The search determines the biaxial strain in the (0001) plane at which the density of Be (hcp) reaches 1.847 g/cm³ to within 0.006 g/cm³, using PBEsol calculations in the unnamed plane-wave code. Results are available solely for -1.6, -0.8, 0, +0.8 and +1.6 %.

A first calculation at 0 % yields 1.909 g/cm³. With the current value too high, the search moves to +0.8 %, because stretching a crystal usually lowers its density. This setting gives 1.879 g/cm³.

A straight line through the last two runs reaches the target at about +1.65 %, and the nearest available setting, +1.6 %, gives 1.851 g/cm³. This is within the tolerance of the target, and the search ends.